This search aims to identify, among 10 crystals of space group P-3m1, one whose minimum optical phonon frequency equals 81.22 cm⁻¹ within 4.00 cm⁻¹. The minimum optical phonon frequency of each candidate is computed individually with EAM in LAMMPS 22 Jul 2025.

Earlier calculations provide the bulk modulus for every candidate. These values are given in the following table.

```
candidate	bulk modulus (GPa)
Ni2Pd	144.4
CoNi2	179.3
Fe2Co3Pt	231.5
Fe8Ni3Cu	133.2
Fe5Pd	120.7
Fe3Co2Pd	184.7
Ag5Pt	118.5
CoAg	141.1
AlCu2Pt	92.9
Fe3Co2Pt	228.6
```

Earlier results for crystals of space group P-3m1 show that those with a higher bulk modulus mostly have a higher minimum optical phonon frequency. This guides the choice of candidates. For Fe3Co2Pd, the first candidate, the result is 132.98 cm⁻¹. As the value is too high, a candidate with a lower bulk modulus is selected, namely Fe5Pd, with 120.7 GPa. Its result is 50.20 cm⁻¹. On a linear estimate from the last two results, the target corresponds to a bulk modulus of about 144.7 GPa. The nearest remaining candidate is Ni2Pd, with 144.4 GPa. It gives 83.96 cm⁻¹. The result matches the target of 81.22 cm⁻¹ within the tolerance, so this crystal is the one sought, found after three runs.